**Target volume per atom of Al2PN (P-6m2): determination of the required pressure**

The pressure at which the volume per atom of Al2PN (P-6m2) reaches 15.0 Å³ within 0.1 Å³ is sought. It is determined by PET-MAD-S 1.6+D3(BJ) calculations with UPET 0.3.1. Runs are restricted to 0, 2, 4 and 6 GPa, and no other settings can be used.

Starting at 0 GPa, the result is 16.5 Å³.

It is known that pressure lowers the volume per atom. With the current value too high, 4 GPa was therefore chosen next, and 15.4 Å³ was obtained.

From a straight line through the last two results, the target is expected at about 5.5 GPa. The run at 6 GPa, the nearest possible, gives 15.0 Å³.

With this, 15.0 Å³ is matched within the tolerance after three runs, and the search is closed.